Out of 8 crystals of space group I4/m, we look for a crystal whose density of states near the Fermi level comes to 0.450 states/eV per atom, allowing 0.020 states/eV per atom. Its density of states near the Fermi level is computed candidate by candidate with PBEsol in VASP. It should be kept in mind that the geometries come from a prior relaxation with PBE.

For each candidate, the mean atomic mass is known in advance, as shown in the following table.

```
candidate  mean atomic mass (u)
CrAu4                    167.98
Sr2ZrNbO6                 45.54
Sr2ZrRuO6                 46.35
Sc5PN4                    31.18
Nb5Sb4                   105.73
Sr2TiRuO6                 42.02
Li4NbO4                   20.52
Ca2VSbO6                  34.89
```

In earlier results for crystals of space group I4/m, a higher mean atomic mass has mostly been accompanied by a higher density of states near the Fermi level. We use this trend to decide which of the candidates to examine. The first candidate is Sr2ZrRuO6, and its density of states near the Fermi level comes out as 0.272 states/eV per atom. Because the last value is too low, the next candidate should have a higher mean atomic mass. Nb5Sb4, at 105.73 u, is chosen and yields 0.461 states/eV per atom. This is within the tolerance around the target of 0.450 states/eV per atom, so the crystal sought has been found.